Of 14 crystals that contain hafnium, which reaches a mean nearest-neighbour distance of 2.495 Å (tolerance 0.030 Å)? Each candidate is calculated in turn with MACE-MPA-0+D3(BJ) in MACE.

The table gives the known mean atomic mass of each candidate.

| candidate | structure | mean atomic mass (u) |
|---|---|---|
| HfCdCl6 | R3 | 62.95 |
| CeHfO4 | P4/nmm | 63.77 |
| Ba2Sr2ZrHf3O12 | P-1 | 63.43 |
| BaSrZrHfO6 | P4/nmm | 59.07 |
| ZrHfTiSiO8 | I-4 | 39.47 |
| Y2Hf2O7 | Fd-3m | 58.80 |
| ZrHfO4 | I4_1/a | 55.62 |
| HfSiO4 | I4_1/a | 45.10 |
| HfSe2 | Pca2_1 | 112.14 |
| ZrHfO4 | I-4m2 | 55.62 |
| KYHf2O6 | I-42m | 58.10 |
| HfSiGeSnO8 | Pm | 43.83 |
| HfS2 | Pca2_1 | 80.87 |
| Hf2TiSnO8 | P2 | 54.30 |

Among crystals that contain hafnium, those with a higher mean atomic mass have mostly had a larger mean nearest-neighbour distance in earlier results. The choice follows this trend.

For Ba2Sr2ZrHf3O12, calculated first, the result is 2.209 Å. A higher mean atomic mass should raise the result. Candidate HfS2 (80.87 u) gives 2.482 Å. That matches the target within tolerance. The search ends with this crystal.